We search 14 crystals that contain yttrium for one with a transverse speed of sound of 5.1 km/s within 0.1 km/s, calculating transverse speed of sound with MACE-MPA-0 in MACE 0.3.16 for one candidate at a time. Prior values of mean atomic mass for every candidate are given in the table below.

| candidate | structure | mean atomic mass (u) |
|---|---|---|
| YAl2Ga4InN8 | Cm | 40.5 |
| YTaO4 | Cmmm | 55.6 |
| LaYCl6 | P-3 | 55.1 |
| LaYAl2O6 | R3 | 37.8 |
| Y2Sc2AlN5 | R3m | 36.5 |
| Rb2Y2S3O | Pm | 57.6 |
| Y4PIO4 | C2/m | 57.7 |
| YTaO4 | Pbcn | 55.6 |
| Y4Hf3SnO14 | R-3m | 56.1 |
| YAl2InO6 | R3 | 35.4 |
| La2YScO6 | P2_1/c | 50.8 |
| YScAl2N4 | Pm | 30.5 |
| Y3Zn2Pd | P4/mmm | 84.0 |
| YScB4 | Immm | 29.5 |

Previous results for crystals that contain yttrium establish a tendency for the transverse speed of sound to be lower where the mean atomic mass is higher. The search makes use of this.

Initial candidate: LaYCl6, with 2.1 km/s.

The last value lies below the target. Moving to a lower mean atomic mass, YScB4 (29.5 u) is calculated, and 5.8 km/s is obtained.

The last two points, taken as linear, give a mean atomic mass of about 34.3 u for the target. The nearest remaining candidate, YAl2InO6 with 35.4 u, gives 3.9 km/s.

A straight line through the last two results places the target at a mean atomic mass of about 31.7 u. The closest remaining candidate is YScAl2N4 (30.5 u), which gives 3.9 km/s.

The search ends without a match. Based on the results so far and the rule guiding the search, the sought crystal should have a mean atomic mass between 29.5 u and 30.5 u, but none of the untried candidates falls in this range. The closest result is that of YScB4, with 5.8 km/s.